The question here is at which pressure the heat capacity at 300 K of ZnO (rock salt) reaches 21.83 J/(K·mol of atoms), within 0.05 J/(K·mol of atoms). I answered it with PBEsol calculations in Quantum ESPRESSO. I should say that runs are possible at 0, 3, 6 and 12 GPa and at nothing in between.

At 6 GPa, the first calculation gave 21.60 J/(K·mol of atoms). That is too low, and from one run alone it isn't clear which way to go, so the second run was at 0 GPa. It gave 22.13 J/(K·mol of atoms). The linear estimate from the two latest runs is about 3.4 GPa. At 3 GPa, the nearest setting available, the result was 21.85 J/(K·mol of atoms). That meets the target within the tolerance, so there was no need to go further. In all, the search used three runs.